### Finding the share of C replaced by Ge that gives C (diamond) a set lattice parameter a

At which share of C replaced by Ge does C (diamond) reach a lattice parameter a of 3.805 Å, within 0.100 Å? MACE-MPA-0 calculations in MACE answer this. The search is restricted to the settings 0, 12.5, 62.5, 87.5 and 100 %.

A first run at 87.5 % yields 5.421 Å. Too high, but which way to go is not yet known. At 12.5 %: 3.842 Å. The target of 3.805 Å is met within the tolerance, and the search stops here.